We look for the pressure that brings the density of AgCl (rock salt) to 5.784 g/cm³, with a tolerance of 0.030 g/cm³. Each run uses r2SCAN in VASP 6.6.1. For this task, you pick your runs from 0, 2, 4 and 6 GPa and from nothing else.

The first run, at 0 GPa, gives 5.595 g/cm³.
So far the result is too low. We know that pressure raises the density. This tells us which side to search, and the next run uses 4 GPa, which gives 5.976 g/cm³.
A straight line through the two latest points meets the target at roughly 2.0 GPa. At 2 GPa, the nearest setting, the result is 5.798 g/cm³.
This lies within the tolerance, so the search stops.

The following table gathers the runs described above, in the order in which they ran.

```
pressure (GPa)	density (g/cm³)
0	5.595
4	5.976
2	5.798
```